In this section, 11 crystals that contain lutetium were searched for one with an elastic constant C11 of 265.2 GPa to within 10.0 GPa. The runs were made one after another with r2SCAN in the unnamed plane-wave code. Earlier calculations had already given the volume per atom for every candidate. These values are collected below.

```
candidate              volume per atom (Å³)
LuAuSn (half-Heusler)                23.986
Lu6AlGaO12 (R-3)                     12.544
LuAl2 (cubic Laves)                  19.048
LuSc2AlO6 (R3)                       11.284
LuMg3 (Cu3Au type)                   24.203
LiLu (CsCl type)                     23.811
Lu2O3 (P-3m1)                        12.678
Lu2C (R-3m)                          20.557
LuNbGe2O8 (I-4m2)                    11.685
LuNi2 (cubic Laves)                  14.310
LuGaO3 (R3c)                         11.156
```

Earlier results for crystals that contain lutetium had shown that those with a larger volume per atom mostly had a lower elastic constant C11, and this guided the choice.

For LuMg3, the first candidate, the elastic constant C11 was 44.4 GPa. Too low a value led to Lu2O3, whose volume per atom of 12.678 Å³ was smaller. The calculation gave 280.5 GPa. The value lay above the target. The next candidate therefore had a larger volume per atom: LuAl2, with 19.048 Å³, which gave 200.2 GPa. A linear estimate from the last two results placed the target near a volume per atom of 13.892 Å³. The closest remaining candidate was LuNi2, with 14.310 Å³, which gave 201.8 GPa. At this stage the search was ended, having found no crystal that met the requirement. The guiding rule, applied to the results so far, called for a volume per atom between 12.678 Å³ and 14.310 Å³. The untried candidates were examined and none lay within those bounds. Lu2O3 had given the nearest result, with 280.5 GPa.